W3MoSe8 (Imm2): setting the band gap by biaxial strain in the (001) plane

We look for the biaxial strain in the (001) plane that brings the band gap of W3MoSe8 (Imm2) to 0.947 eV (tolerance 0.005 eV), calculating with r2SCAN+rVV10 in VASP 6.6.1. Structures come from an earlier relaxation with PBE+D3(BJ). Runs are only possible at the settings -1, -0.5, 0, +0.5 and +1 %.

We start at 0 % and obtain 0.921 eV. The value is too low. With a single point the direction is unclear, so we try −0.5 %, which gives 0.897 eV. The last two runs, joined by a straight line, point to about +0.54 %. The closest setting we can use is +0.5 %, giving 0.944 eV. This matches the target of 0.947 eV within tolerance. The search stops after three runs.